### Which share of I replaced by Cl gives CuI (zinc blende) the band gap we want

This search looks for the share of I replaced by Cl that gives CuI (zinc blende) a band gap of 0.61 eV, within 0.02 eV. All runs use PBEsol in Quantum ESPRESSO 7.5. The available settings are 0, 25, 50, 75 and 100 %, and no others can be run.

At 50 %, the first calculation gives 0.70 eV. That is too high, and from one run we cannot tell which way to go, so the second run is at 100 %. It gives 0.54 eV. A straight line through the last two runs reaches the target at about 78 %. The nearest available setting is 75 %, which gives 0.60 eV. This is close enough to the target of 0.61 eV, which ends the search after three runs.